## Searching crystals that contain phosphorus for a set density

Of 12 crystals that contain phosphorus, we looked for one with a density of 6.3 g/cm³ to within 0.2 g/cm³, calculating the density with PBEsol in VASP 6.6.1 for one candidate at a time.

Below is the mean atomic mass of each candidate, which was known before the search.

```
candidate             mean atomic mass (u)
WP (wurtzite)                       107.41
La2Be3P4 (P-6m2)                     47.64
GaInSn4P2 (P-6m2)                    90.17
YPtP (half-Heusler)                 104.99
VGaP (P-62m)                         50.55
SrLiAl3P4 (P-43m)                    33.27
Mg3SbAsP4 (P-43m)                    43.72
Al4AsP3 (P3m1)                       34.47
Al4In4Bi4AsP3 (Imm2)                 98.19
GaIn2BP4 (Pm)                        54.26
Ga2In2SbP3 (Cmm2)                    72.97
Na3Cu3P2 (Pmmm)                      40.19
```

We relied on a trend seen earlier for crystals that contain phosphorus, where those with a higher mean atomic mass mostly also had a higher density.

For the first candidate, YPtP, the density came out as 8.7 g/cm³. The value exceeded the target, so we moved to a lower mean atomic mass and took Ga2In2SbP3 (72.97 u), which gave 4.9 g/cm³. A straight line through the last two results put the target at a mean atomic mass of about 84.77 u. Of those left, GaInSn4P2 came nearest, at 90.17 u, and gave 6.4 g/cm³. That matched the target of 6.3 g/cm³, so the search stopped after three runs.